Calculations with GLLB-SC in GPAW 26.7.0 are used to find, among 13 crystals that contain titanium, a crystal whose effective electron mass equals 0.541 mₑ to within 0.060 mₑ. Only one candidate is calculated at a time. The structures used here were obtained from a previous relaxation with r2SCAN. Earlier calculations provide the band gap of every candidate, as summarised in the table below.

| candidate | structure | band gap (eV) |
|---|---|---|
| BaTiSO2 | P4/mmm | 1.5 |
| BaSrTi2O6 | Pmma | 3.8 |
| Ti4Pb2O9F2 | C2/m | 4.1 |
| Ba2HfTiO6 | Fm-3m | 4.7 |
| Zr2HfTiO8 | P2 | 5.5 |
| TiS2 | I-42d | 2.7 |
| TiSi3O8 | C2/m | 3.9 |
| BaSrTi2O6 | Fm-3m | 3.8 |
| Ba2ZrTiO6 | Fm-3m | 4.7 |
| BaTiO3 | P4mm | 3.8 |
| HfTiSn2S8 | C2/m | 0.9 |
| Sr2HfTiO6 | P4/mmm | 4.7 |
| TiO2 | P3_221 | 5.8 |

Candidates were chosen with reference to earlier results for crystals that contain titanium, which show that a larger band gap mostly goes with a larger effective electron mass. For HfTiSn2S8, the first candidate, the effective electron mass is calculated to be 0.271 mₑ. Since the value is too low, the search moves to a larger band gap. For BaTiSO2, with 1.5 eV, 0.525 mₑ is obtained. This is within the tolerance of the target, 0.541 mₑ, and this crystal is therefore identified as the one sought. The search ended after two runs.